For Mg2Zn3SeS4 (R3m), find the biaxial strain in the (0001) plane that gives a volume per atom of 21.9 Å³, to within 0.1 Å³. You compute each setting with PET-MAD-S 1.6 in UPET. You can run the calculation only at 0, +1.5, +3 and +4.5 %.

The search begins at 0 %, which gives 21.5 Å³.

The current value is too low. From physics we know that stretching a crystal usually gives it more volume, so +3 % is the sensible next choice. It yields 22.3 Å³.

The last two runs, joined by a straight line, suggest about +1.5 %. The closest available choice is +1.5 %, and it yields 21.9 Å³.

With this result the search is complete.